This search asks which of 9 crystals that contain calcium reaches a bulk modulus of 27.66 GPa, with a tolerance of 2.00 GPa. The calculations use PET-MAD-S 1.6 in UPET and treat the candidates one by one.

Before we start, it helps to look at what earlier calculations tell us. The following table gives the volume per atom for each candidate.

| candidate | volume per atom (Å³) |
|---|---|
| BaCa2F6 (Immm) | 15.5 |
| CaZrTe3 (Pnma) | 31.2 |
| Ca3TeC (Pm-3m) | 24.9 |
| CaCuAs (P4/nmm) | 19.4 |
| CaWS4 (I4_1/a) | 24.1 |
| SrCaPCl (P4/mmm) | 27.2 |
| Sr3CaMg8 (P3m1) | 31.3 |
| CaBe2N2 (P-3m1) | 9.1 |
| Ca3Al (Fm-3m) | 31.1 |

Earlier results for crystals that contain calcium show that those with a larger volume per atom mostly have a lower bulk modulus, and we can use this to guide our choice.

For SrCaPCl, the first candidate, the result is 43.66 GPa. To bring the value down toward the target, we pick a crystal with a larger volume per atom, namely Ca3Al with 31.1 Å³. It yields 28.82 GPa. With this result we have found the crystal we were after, and no further calculations are needed. In total, the search for 27.66 GPa took two runs.